Which of 11 crystals that contain oxygen reaches a density of 10.8 g/cm³? A deviation of up to 0.1 g/cm³ is accepted. The candidates are calculated one after the other, using vdW-DF in SIESTA 5.4.2. The candidates and their known mean atomic masses are as follows.

| candidate | mean atomic mass (u) |
|---|---|
| CoPtO2 (R-3m) | 71.5 |
| AlCuO2 (P6_3/mmc) | 30.6 |
| SrHfO3 (I4/mcm) | 62.8 |
| ScAl3O6 (R3) | 22.2 |
| TiVO4 (Pmn2_1) | 27.1 |
| Fe2Ge2O5 (P-3m1) | 37.4 |
| ZrHf2VO8 (Cmmm) | 52.3 |
| MgTiO3 (P4mm) | 24.0 |
| CaMoO3 (cubic perovskite) | 36.8 |
| Ti2NbWO8 (Pm) | 41.7 |
| Cu2P2O7 (C2/m) | 27.4 |

Earlier results cover crystals that contain oxygen. Within this group, the density is mostly higher when the mean atomic mass is higher. This trend guides the next choice.

SrHfO3 is calculated first. It gives 7.3 g/cm³.

The value lies below the target. So the next candidate should have a higher mean atomic mass. CoPtO2 is chosen, at 71.5 u. Its result is 10.8 g/cm³.

Its value meets the target of 10.8 g/cm³ within the tolerance. The search stops with this crystal.